Selecting among crystals of space group P4/nmm a crystal with a chosen density of states near the Fermi level

Our question is which of 8 crystals of space group P4/nmm has a density of states near the Fermi level equal to 0.257 states/eV per atom, within a tolerance of 0.030 states/eV per atom. We answer it by calculating one candidate at a time, with PBEsol in Quantum ESPRESSO. Earlier calculations have already given the volume per atom of every candidate. These values are collected in the following table.

| candidate | volume per atom (Å³) |
|---|---|
| ZrVN | 12.478 |
| SrCu2Sb2 | 21.710 |
| Co2Ni | 10.383 |
| LaCrAsO | 17.877 |
| RhRu | 13.429 |
| YCuAs2 | 18.106 |
| ZrGa2Cu | 16.107 |
| InBi | 29.237 |

Among crystals of space group P4/nmm, a larger volume per atom has mostly gone together with a lower density of states near the Fermi level in earlier results. This helps us decide which candidate to try next. For the first run we choose LaCrAsO, and obtain 0.356 states/eV per atom. Since the value is too high, the next candidate should have a larger volume per atom. We take YCuAs2 (18.106 Å³) and find 0.256 states/eV per atom. This crystal meets the target within the tolerance, which concludes the search.